We look for a crystal among 9 crystals that contain scandium whose effective electron mass is 0.523 mₑ, to within 0.020 mₑ. Each candidate is calculated in turn, using r2SCAN+D3(BJ) in VASP. For each candidate, the band gap is already available from earlier calculations. These values are collected in the following table.

```
candidate       structure  band gap (eV)
ScSiSe3               R-3            1.5
Sc2SbAsTe2Se4          Pm            0.5
ScSbTeSe2             R3m            0.9
ScSbTe2Se          P2_1/m            1.0
ScB6N7               Fmm2            2.1
ScBiSb2Te6            R3m            0.7
Sc4Sb3AsTe4Se8        R3m            0.7
Sc2CdSnO6           P-3m1            0.8
ScSb3Te2Se4            Cm            0.8
```

Earlier results indicate a rule for crystals that contain scandium. Those with a larger band gap mostly show a larger effective electron mass. The search relies on this rule.

The search begins with ScSbTeSe2, which gives an effective electron mass of 0.662 mₑ.

This is too high. A crystal with a smaller band gap is next: Sc2SbAsTe2Se4, with 0.5 eV. It gives 0.515 mₑ.

This crystal fulfils the target of 0.523 mₑ. The search is complete.